### Selection of crystals that contain aluminium by band gap

The search looked for a band gap of 3.40 eV, within 0.10 eV, among 10 crystals that contain aluminium. Each candidate was calculated in turn in VASP 6.6.1 at the PBEsol level. Values of mean nearest-neighbour distance from earlier calculations were available for all candidates and are given below.

```
candidate            mean nearest-neighbour distance (Å)
AlGaIn2N4 (R3m)                                   1.9880
YbLaAl2O6 (P-3m1)                                 1.9382
TiAl3 (Cu3Au type)                                2.7924
Al4Co2RhRu (Pmm2)                                 2.4768
TiAl4Ag2Mo (P4/mmm)                               2.6987
AlCu2Ir (R3m)                                     2.4633
AlAu2 (I4/mmm)                                    2.7237
Al4Sb3P (Amm2)                                    2.5284
Al2InAs2P (Cm)                                    2.4340
BaAlBO3F2 (P-62c)                                 1.7315
```

Earlier results for crystals that contain aluminium showed that those with a larger mean nearest-neighbour distance mostly had a smaller band gap, and this guided the choice of candidates. The first candidate was TiAl3, whose band gap came out as 0.00 eV. To raise the value, AlGaIn2N4 was calculated next, its mean nearest-neighbour distance being 1.9880 Å and thus smaller. The result was 0.32 eV. The value lay below the target, so BaAlBO3F2, with a smaller mean nearest-neighbour distance (1.7315 Å), followed. It gave 6.25 eV. A linear estimate from the last two results placed the target near a mean nearest-neighbour distance of 1.8548 Å. The closest candidate left was YbLaAl2O6, with 1.9382 Å, which gave 3.42 eV. This was the crystal sought, and the search ended after four runs.